The question here is at which pressure the lattice parameter c of Na2HgGeO4 (Pmm2) reaches 7.320 Å, within 0.007 Å. We'll answer it with PBE calculations in SIESTA 5.4.2. Keep in mind that the choices are 0, 1.5, 3 and 4.5 GPa. We can't do a run at any other setting.

The first run, at 4.5 GPa, gives 7.300 Å.

The value so far is too low, and we know that pressure usually shortens the lattice parameters. That points us to 3 GPa, which gives 7.337 Å.

No available setting hits the target. The results for 3 GPa and 4.5 GPa, which are next to each other, lie on either side of 7.320 Å, but both fall outside the tolerance. The closest is 3 GPa, with 7.337 Å. Linear interpolation between them gives about 3.7 GPa.